Reaching a chosen volume per atom in MgTi2O5 (Cmcm) by adjusting biaxial strain in the (001) plane

The question here concerns MgTi2O5 (Cmcm): what biaxial strain in the (001) plane brings its volume per atom to 11.793 Å³, give or take 0.020 Å³? Calculations with rigid-ion Morse, carried out in LAMMPS 22 Jul 2025, provide the answer. The calculations, however, can only be carried out at 0, +1, +2 and +3 %, and at no other settings.

At 0 %, the initial run gives a value of 11.652 Å³. The result up to this point is too low. It is known that stretching a crystal usually gives it more volume, so the setting has to be shifted accordingly, and with +2 % the calculation gives 11.953 Å³. If the last two results are joined by a straight line, the target falls at about +0.9 %. The closest setting on offer is +1 %, which gives 11.798 Å³. With this result inside the tolerance, the search stops, having taken three runs in total.

All of the calculations mentioned above appear in the table below, listed in the order in which they were run.

| strain (%) | volume per atom (Å³) |
|---|---|
| 0 | 11.652 |
| 2 | 11.953 |
| 1 | 11.798 |